Screening of crystals that contain tellurium for a target maximum zone-centre phonon frequency without LO shift

Among 12 crystals that contain tellurium, a crystal with a maximum zone-centre phonon frequency without LO shift of 255.8 cm⁻¹, within 30.0 cm⁻¹, was sought. The maximum zone-centre phonon frequency without LO shift was calculated for one candidate at a time with SevenNet-0 in SevenNet. Values of the volume per atom from earlier calculations are collected below for all candidates.

| candidate | volume per atom (Å³) |
|---|---|
| Zn4TeSe2S (P3m1) | 24.21 |
| MnSn3Te4 (Pm-3m) | 31.13 |
| Sn3Te2S (P-3m1) | 30.01 |
| SnPbTeO2 (I4mm) | 20.07 |
| MoTeO6 (P4mm) | 14.18 |
| Zn5Te2S3 (C2) | 23.71 |
| SrSn3Te4 (Pm-3m) | 35.25 |
| Mn3CdTe4 (P-3m1) | 24.76 |
| CrAgTeSe (R3m) | 23.59 |
| WPb2TeO8 (I-4) | 15.80 |
| Ge4Te3Se (Pm-3m) | 26.17 |
| Pb2TeO (R-3m) | 25.94 |

For crystals that contain tellurium, earlier results indicate that the maximum zone-centre phonon frequency without LO shift tends to be lower when the volume per atom is larger. This was used to select the next candidate. Starting with MoTeO6, the maximum zone-centre phonon frequency without LO shift comes out as 919.0 cm⁻¹. Since the value exceeds the target, Ge4Te3Se was taken next because of its larger volume per atom of 26.17 Å³. The result is 83.3 cm⁻¹. Linear estimate: a volume per atom of about 23.70 Å³. Nearest remaining candidate: Zn5Te2S3, with 23.71 Å³. Result: 246.0 cm⁻¹. This crystal meets the criterion, and the search stops here.